# Finding the biaxial strain in the (100) plane that gives ZrHfNb2N4 (Pmmm) a target mean nearest-neighbour distance

Target: a mean nearest-neighbour distance of 2.2412 Å ± 0.0004 Å for ZrHfNb2N4 (Pmmm). The setting varied is biaxial strain in the (100) plane, and each run is a PBE calculation in Quantum ESPRESSO. The available settings are limited to 0, +0.75, +1.5 and +2.25 %.

The search begins at 0 %, which yields 2.2350 Å. It is known that stretching a crystal usually moves its atoms apart. As the value at this point was too low, +0.75 % was chosen next and returned 2.2382 Å. A straight line through the last two runs reaches the target at about +1.45 %. The nearest available setting is +1.5 %, which gives 2.2409 Å. The setting +1.5 % gives 2.2409 Å, which is close enough to 2.2412 Å. This concludes the search, after three runs.